Candidates: 9 point defects in crystals that contain selenium. Wanted: a change in volume per atom of 3.21 %, allowing 0.06 %. Each is calculated in turn with PBE+D3(BJ) in GPAW.

Table of distances to the site's neighbours for the candidates, taken from earlier calculations:

```
candidate	crystal structure	defect	mean distance to neighbours (Å)
Ga2In2TeSe3	P3m1	12.5% Ge, −3% biaxial strain in the (0001) plane	2.600
W2Se3S	P-3m1	16.7% P	2.427
TaWSe3S	P3m1	Cl-doped, cell of 24 atoms	2.565
TaMoSe3S	P3m1	8.33% P	2.465
WSe2	P6_3/mmc	6.25% Br, +1% biaxial strain in the (0001) plane	2.636
Al4TeSeS2	P3m1	As-doped, +1.5% biaxial strain in the (0001) plane, cell of 32 atoms	2.429
HfSeS	P2/m	Zr-doped, −3% biaxial strain in the (100) plane, cell of 24 atoms	2.575
HfTaW2Se8	P-6m2	4.17% P	2.529
VW3Se4S4	P-6m2	25% I	2.827
```

Within point defects in crystals that contain selenium, earlier results suggest that a larger distance to the site's neighbours mostly means a larger change in volume per atom. Candidates picked with that in mind.

Began with Ga2In2TeSe3 with 12.5% Ge and got 0.11 %. The value is too low, so the next pick has a larger distance to the site's neighbours. VW3Se4S4 with 25% I, with 2.827 Å, gives 3.24 %. Match found: this is the crystal that was looked for. Search closed.